The aim is to find the biaxial strain in the (110) plane for which Li2O (antifluorite) has a volume per atom of 8.671 Å³, to within 0.020 Å³. Calculations with WC, carried out in GPAW, serve this purpose. Calculations can be performed only at the following settings: 0, +1.2, +2.4 and +3.6 %.

A first calculation is carried out at 0 % and returns 8.358 Å³. It is known that stretching a crystal usually gives it more volume. As the value at this stage is too low, the search proceeds to +2.4 %, which gives 8.675 Å³. The value falls within the accepted tolerance, which brings the search to an end after two runs. The exact target of 8.671 Å³ would, according to interpolation between the runs, be attained at about +2.37 %.